### LaAlO3 (R-3c): maximum zone-centre phonon frequency without LO shift controlled by biaxial strain in the (0001) plane

The aim was to find the biaxial strain in the (0001) plane for which the maximum zone-centre phonon frequency without LO shift of LaAlO3 (R-3c) equals 850.49 cm⁻¹ within 5.00 cm⁻¹. All runs used PBEsol in Quantum ESPRESSO. Calculations are available only at the following settings: -4.5, -3, -1.5 and 0 %.

An initial calculation at -1.5 % yields 785.11 cm⁻¹. The value falls short of the target. To establish the direction of change, a second calculation was performed at -4.5 %, yielding 850.70 cm⁻¹. This agrees with the target of 850.49 cm⁻¹ within the tolerance, and the search ends after two runs. The exact target of 850.49 cm⁻¹ corresponds, by interpolation between the runs, to about -4.49 %.